## Searching over the share of Si replaced by Ti to reach a target mean nearest-neighbour distance for SiO2 (P3_121)

Our goal was a mean nearest-neighbour distance of 1.7088 Å, within 0.0090 Å, for SiO2 (P3_121). The question was which share of Si replaced by Ti gave this, and we found out by calculation with PBEsol in GPAW. We could only run calculations at 0, 33.3, 66.7 and 100 %, so we limited the search to these settings.

We began with a run at 100 %, which gave 1.8096 Å. We had started at one end of the range, and the result there was already too high. Because no setting lay further out on that side, the search could only continue in the other direction. The next run used 33.3 % and returned 1.6544 Å. From the last two points, a straight line gave about 57 % for the target. The nearest available setting was 66.7 %. It gave 1.7119 Å. The value lay within the tolerance, and the search was complete after three runs.

The runs described so far are gathered in the following table, in the order in which they were done.

| share replaced (%) | mean nearest-neighbour distance (Å) |
|---|---|
| 100 | 1.8096 |
| 33.3 | 1.6544 |
| 66.7 | 1.7119 |